I looked for a crystal among 9 crystals that contain gallium with a maximum zone-centre phonon frequency without LO shift of 630.74 cm⁻¹ within 10.00 cm⁻¹, calculating one candidate at a time with SevenNet-l3i5 in SevenNet 0.13.0. Previous calculations provide the volume per atom for all candidates, as follows:

```
candidate,volume per atom (Å³)
CaAl2Ga2 (C2/m),20.997
GaW4Se8 (F-43m),20.877
Sc6GaN7 (Immm),11.322
Ga2Ru (P4/mmm),17.076
ScGaBi2O6 (R3),13.187
EuAl3Ga (I-4m2),21.461
MnGa2O4 (spinel),11.291
GdGaO3 (R3c),11.832
GaSb (zinc blende),29.317
```

Earlier results for crystals that contain gallium show that those with a larger volume per atom mostly have a lower maximum zone-centre phonon frequency without LO shift. I used this to choose the candidates.

The search begins with Ga2Ru, whose maximum zone-centre phonon frequency without LO shift is 287.74 cm⁻¹. Too low. I moved to a smaller volume per atom with MnGa2O4 (11.291 Å³), which gives 659.98 cm⁻¹. A straight line through the last two results puts the target at a volume per atom of about 11.745 Å³. Of those left, GdGaO3 comes nearest (11.832 Å³), and it gives 643.52 cm⁻¹. Since the value is too high, the next choice is ScGaBi2O6, whose volume per atom is larger at 13.187 Å³. The result is 637.42 cm⁻¹. So this crystal is the one that was wanted, and no further candidates need to be checked.